**Effect of biaxial strain in the (001) plane on the volume per atom of TiV3O8 (P2/m)**

At which biaxial strain in the (001) plane does the volume per atom of TiV3O8 (P2/m) equal 10.44 Å³, within 0.01 Å³? The question is answered by SevenNet-0 calculations in SevenNet. The setting can take only the values -0.5, 0, +0.5 and +1 %, and no others are available for calculation.

The initial run is made at 0 % and gives 10.41 Å³. At this stage the result was too low. It is known that stretching a crystal usually gives it more volume. Accordingly, the search moved to +0.5 %, where the calculated value was 10.44 Å³. This result lies within the tolerance, and the search ended.